**What pressure gives Al2CO (P-6m2) the density we are after**

The question was at which pressure the density of Al2CO (P-6m2) reaches 3.28 g/cm³, to within 0.01 g/cm³. I've tried to answer it with r2SCAN calculations in VASP. I should mention that I'm limited to 0, 3, 6 and 9 GPa, and runs at any other setting aren't possible.

To begin with I did a run at 3 GPa and got 3.33 g/cm³. Because pressure raises the density, a value that is too high tells you which side of the range to search. I therefore went to 0 GPa and got 3.27 g/cm³. So 0 GPa does the job, giving 3.27 g/cm³ against the target of 3.28 g/cm³, and it took two runs. Interpolating between the runs, exactly 3.28 g/cm³ would be reached at about 0.50 GPa.